Using Quantum ESPRESSO 7.5 with PBE, we locate the biaxial strain in its plane at which InClO (single layer) reaches a maximum zone-centre phonon frequency without LO shift of 535.59 cm⁻¹ to within 4.00 cm⁻¹. The available settings are limited to -1.2, 0, +1.2 and +2.4 %.

We start at 0 % and obtain 587.97 cm⁻¹. The value exceeds the target. To find the direction, we run a second calculation at -1.2 %, which gives 614.17 cm⁻¹. A linear estimate from the last two runs places the target near +2.4 %. We run the closest available setting, +2.4 %, and obtain 535.59 cm⁻¹. This satisfies the tolerance, and the search concludes.